Searching crystals of three elements for a wanted maximum zone-centre phonon frequency without LO shift

I looked for a maximum zone-centre phonon frequency without LO shift of 330.92 cm⁻¹, within 10.00 cm⁻¹, among 9 crystals of three elements. Each candidate was calculated in turn, using PET-OMat-S in UPET. These are the volumes per atom from earlier calculations, one per candidate.

| candidate | structure | volume per atom (Å³) |
|---|---|---|
| Al2CoPt | Pmc2_1 | 13.976 |
| NaNi4Sb12 | Im-3 | 23.544 |
| V4GeSn3 | P2/m | 19.869 |
| Zr3Hf2N5 | I4/mmm | 11.940 |
| AlCo3Pb2 | I4/mmm | 15.881 |
| NbPbO3 | cubic perovskite | 13.880 |
| Ti4MoN3 | P6_3/mmc | 11.438 |
| Pt2SiGe | Pm | 16.072 |
| Zr2FePd3 | R-3m | 16.878 |

For crystals of three elements, earlier results show a clear trend. A larger volume per atom usually means a lower maximum zone-centre phonon frequency without LO shift. So I picked candidates with that in mind. The first candidate was Ti4MoN3. Its maximum zone-centre phonon frequency without LO shift came out at 564.56 cm⁻¹. Too high. Next was V4GeSn3, with a larger volume per atom of 19.869 Å³. The result was 332.68 cm⁻¹. That matches 330.92 cm⁻¹ within the tolerance. This is the one. It took two runs.